For In2Se3 (P6_1), the biaxial strain in the (0001) plane is varied until the in-plane stress comes to 0.30 GPa, within 0.06 GPa. The calculations use PET-MAD-S 1.6+D3(BJ) in UPET. Calculations are limited to -1, -0.5, +0.5 and +1 %.

A first calculation at +1 % yields 0.54 GPa. More stretching needs more tensile stress. With the value too high, +0.5 % is the next setting, and it yields 0.28 GPa. That meets the target of 0.30 GPa. Search complete. By interpolation, the setting for exactly 0.30 GPa is about +0.538 %.